Looking through crystals of space group P6_3/mmc for a target bulk modulus

This search goes through 12 crystals of space group P6_3/mmc, calculating one bulk modulus at a time with PET-OMat-S in UPET 0.3.1, until one comes within 7.0 GPa of 105.9 GPa. The table below collects the volume per atom of the candidates, taken from earlier calculations.

| candidate | volume per atom (Å³) |
|---|---|
| InCoNi | 14.02 |
| CsZrCl3 | 30.87 |
| ZrWN2 | 11.16 |
| NaNbSe2 | 20.94 |
| YNbN2 | 12.33 |
| ScInCu | 18.95 |
| MnPtGe | 15.39 |
| TiIn3C3 | 15.54 |
| PrCdAu | 24.61 |
| Nb2Co3Ni | 12.78 |
| NiIrSi | 12.34 |
| Ti2GaFe3 | 13.23 |

Among crystals of space group P6_3/mmc, earlier results suggest that the bulk modulus is mostly lower when the volume per atom is larger. The search makes use of this trend.

A first calculation for PrCdAu gives 61.0 GPa. The value lies below the target. We therefore choose a crystal with a smaller volume per atom, namely NaNbSe2 (20.94 Å³), which gives 65.6 GPa. Since the result is below the target, we look for a smaller volume per atom. ScInCu, at 18.95 Å³, gives 79.6 GPa. Drawing a straight line through the previous two points, the target should be near a volume per atom of 15.21 Å³. The nearest remaining candidate is MnPtGe, at 15.39 Å³, which gives 108.2 GPa. The search ends here, as this crystal matches what we were looking for.